**Pressure as a means of setting the Fermi velocity of ZnNiSn2 (P-3m1)**

This study seeks the pressure that brings the Fermi velocity of ZnNiSn2 (P-3m1) to 9.491 ×10⁵ m/s, within 0.030 ×10⁵ m/s, by means of PBEsol calculations with FLEUR. Runs could be performed exclusively at 0, 2.5, 5 and 7.5 GPa, and no intermediate settings were considered.

An initial calculation at 2.5 GPa yields 9.120 ×10⁵ m/s. Because the value is too low and one run alone does not reveal which way to proceed, a second calculation at 7.5 GPa is carried out. It returns 9.495 ×10⁵ m/s. With this result inside the tolerance, the search is complete after two runs in total. An interpolation between the calculated points places exactly 9.491 ×10⁵ m/s at about 7.45 GPa.